Crystals of four elements screened for a target elastic constant C12

There are 12 crystals of four elements to choose from. We look for one with an elastic constant C12 of 27.80 GPa, within 6.00 GPa. The elastic constant C12 is calculated with PET-OMAD-S+D3(BJ) in UPET, one candidate at a time.

The table below lists the formation energy of each candidate from earlier calculations.

| candidate | structure | formation energy (eV/atom) |
|---|---|---|
| AlAgSi2N4 | I-4 | −0.9683 |
| YAl2InN4 | R3m | −1.0416 |
| YSc2In2N5 | R3m | −1.2412 |
| Sc2AlInN4 | P3m1 | −1.2573 |
| Mg6TeSe3S2 | P3m1 | −1.1902 |
| Mg2Cd2TeS3 | R3m | −0.9384 |
| AlGa2As2P | I-4m2 | −0.3260 |
| AlCuSi2N4 | I-4 | −1.1145 |
| Sb2TeSeS | R3m | −0.2003 |
| MgZn5Te3Se3 | P3m1 | −0.4842 |
| B5SbAs2P2 | I-4m2 | −0.0629 |
| BiSbTeSe2 | R3m | −0.2379 |

Among crystals of four elements, a higher formation energy mostly goes with a lower elastic constant C12. This is known from earlier results. It guides the choice of candidates. The first calculation is for Mg6TeSe3S2. It gives 44.18 GPa. Too high. We move to a higher formation energy and choose YAl2InN4 (−1.0416 eV/atom). The result is 140.95 GPa. The result for YAl2InN4 moved away from the target. This goes against the rule of thumb. So the formation energy is not all that counts. We continue the search. We are above the target. Next is Sb2TeSeS, with a higher formation energy of −0.2003 eV/atom. Its result is 19.21 GPa. The last two results give a linear estimate. The target should lie at a formation energy of about −0.2597 eV/atom. Among those left, BiSbTeSe2 is closest at −0.2379 eV/atom. It yields 27.35 GPa. The result is close enough to the target. This crystal is the answer.